This record addresses the following question: at which strain along [100] under uniaxial stress does the band gap of Si4GeSnN8 (Pm) reach 1.76 eV, within 0.01 eV? The answer is determined by calculations with GFN1-xTB in tblite. Results exist for the settings -2.4, -1.2, 0, +1.2 and +2.4 % only. Intermediate settings were not computed.

The first run, at 0 %, gives 1.82 eV. The result lies above the target. To establish the direction, a second calculation is performed at +2.4 %, which yields 1.70 eV. From the last two points, a linear estimate puts the target at roughly +1.2 %. The nearest setting is +1.2 %, where the result is 1.76 eV. The result is close enough to 1.76 eV, so no further runs are needed. The search took three runs.

The table below summarises the runs described above, listed in the sequence in which they were made.

| strain (%) | band gap (eV) |
|---|---|
| 0 | 1.82 |
| 2.4 | 1.70 |
| 1.2 | 1.76 |